The objective was a mean nearest-neighbour distance of 2.0997 Å (tolerance 0.0010 Å) for SrTiO3 (cubic perovskite), adjusted through the biaxial strain in the (001) plane. Runs were done in SIESTA with LDA. No runs could be made outside the settings 0, +1.5, +3 and +4.5 %.

At +3 %, the initial run yielded 2.1073 Å. Because stretching a crystal usually moves its atoms apart, and because the value so far was too high, the search continued with 0 %. This run gave 2.0917 Å. A straight-line estimate through the last two results gave roughly +1.5 %. Rounded to the nearest available setting, +1.5 %, this yielded 2.0990 Å. The result met the target of 2.0997 Å within the tolerance, so no further runs were made.